## Determination of the biaxial strain in the (110) plane at which MnFeNi6 (P4/mmm) attains a prescribed mean nearest-neighbour distance

For MnFeNi6 (P4/mmm), the biaxial strain in the (110) plane is sought at which the mean nearest-neighbour distance equals 2.4764 Å within a tolerance of 0.0030 Å. The calculations are done with MEAM in LAMMPS. A run may be performed at each of the settings -2.25, -1.5, -0.75 and 0 %, but at no other setting.

At 0 %, the first calculation yields 2.5092 Å. It is known that stretching a crystal usually moves its atoms apart. As the value so far is too high, the next setting lies on the side this indicates, and the run at −0.75 % gives 2.4936 Å. A linear estimate from the last two results places the target at about −1.58 %. The closest setting available, −1.5 %, gives 2.4747 Å. This is within the tolerance, and the search ends here.